### Search over pressure for a target band gap in ScInW2O8 (P-3m1)

Calculations with WC in PySCF were run to find the pressure that brought the band gap of ScInW2O8 (P-3m1) to 2.721 eV within 0.060 eV. The structures were not relaxed in these runs. They had been relaxed earlier with r2SCAN. The calculations could be set up at 0, 2, 4, 6 and 8 GPa and at no other settings.

At 0 GPa, the initial run yielded 3.291 eV. Since the first run was already at the limit of the range and gave too high a value, the remaining settings all lay in one direction. 4 GPa was selected next. Result: 2.591 eV. With the target between the values at 0 GPa and 4 GPa, 2 GPa was chosen next, giving 2.880 eV. The search ended without a match. 2 GPa and 4 GPa were adjacent settings whose results bracketed 2.721 eV, yet both fell outside the tolerance. 4 GPa came closest at 2.591 eV, and a straight line between the two results reached the target at roughly 3.1 GPa.

All runs from the steps above were collected in the table below, earliest first.

```
pressure (GPa)	band gap (eV)
0	3.291
4	2.591
2	2.880
```